Here is our question. Which of 10 crystals of space group I4/mmm has a mean nearest-neighbour distance of 2.11 Å, within 0.02 Å? We calculate the mean nearest-neighbour distance for one candidate at a time, using r2SCAN in VASP.

Before starting, look at the mean atomic mass. The table gives it for all candidates.

| candidate | mean atomic mass (u) |
|---|---|
| Hf3Nb2S10 | 69.5 |
| CoNi3 | 58.8 |
| Sr2HfSe4 | 95.7 |
| W2Mo | 154.5 |
| Sr3Ru2O7 | 48.1 |
| Nb4CN2 | 58.8 |
| GeO2 | 34.9 |
| CaCu2S2 | 46.3 |
| Pb4Bi2O | 180.4 |
| Ca3Cu2Cl2O4 | 34.7 |

For crystals of space group I4/mmm, a higher mean atomic mass mostly goes with a larger mean nearest-neighbour distance. Earlier results show this. It helps us pick the next candidate.

1. The first candidate is Nb4CN2. Its mean nearest-neighbour distance comes out as 2.15 Å.
2. The result is above what we want. We turn to Sr3Ru2O7, which has a lower mean atomic mass of 48.1 u. Its calculation gives 2.12 Å.

This crystal fits. The search is over.